Among 9 crystals that contain sulfur, a crystal with an effective hole mass of 0.88 mₑ ± 0.03 mₑ is sought. Candidates are calculated one by one with r2SCAN in the unnamed plane-wave code.

Table: minimum direct gap of the candidates, from earlier calculations.

```
candidate    structure  minimum direct gap (eV)
ZrS2            Pca2_1                    1.458
MgCd2Se2S        I-4m2                    1.849
MgCd5SeS5         P31m                    1.841
Zn2Cd3Te3S2        R3m                    0.371
In2HgS4          P-42m                    1.478
ZnCd5SeS5         P31m                    1.575
Zn3Hg3Se2S4       P3m1                    0.634
Si4Se7S             C2                    2.951
KSbS2             C2/c                    1.901
```

Earlier results for crystals that contain sulfur show that those with a larger minimum direct gap mostly have a larger effective hole mass. This guides the choice of candidates.

First, MgCd2Se2S is calculated, giving 0.39 mₑ.

Below target, so the next choice is Si4Se7S, with a larger minimum direct gap of 2.951 eV. It yields 1.05 mₑ.

Above target, so the next choice is KSbS2, with a smaller minimum direct gap of 1.901 eV. It yields 0.89 mₑ.

This meets the target within the tolerance, and the search among the crystals ends here.